The goal here is to find, among 13 crystals of space group P3m1, a crystal with a mean nearest-neighbour distance of 2.6316 Å, within 0.0300 Å. Each candidate is calculated separately with PET-OMAD-S in UPET 0.3.1.

We already have the mean atomic mass for all candidates, as listed below.

```
candidate,mean atomic mass (u)
AlAg,67.43
CaGaSnH,57.38
LaYO3,55.16
NbVB,51.55
Cd4Hg2Se5S,106.48
Zr3AlMo2N6,48.05
Mo3Si5C8,32.77
InCuAg2,98.53
Ga2CS,45.88
HfMo2CN2,68.40
Ge7Pb,89.45
Hg8SeS7,119.26
SiGe2Pb,95.14
```

We can narrow the search with a trend seen in earlier results for crystals of space group P3m1: those with a higher mean atomic mass mostly also have a larger mean nearest-neighbour distance.

We begin with SiGe2Pb. Its mean nearest-neighbour distance comes out as 2.5040 Å. Too low. The next choice is Cd4Hg2Se5S, with a higher mean atomic mass of 106.48 u, and it yields 2.6133 Å. Since this is close enough to 2.6316 Å, we have found the crystal and stop here after two runs.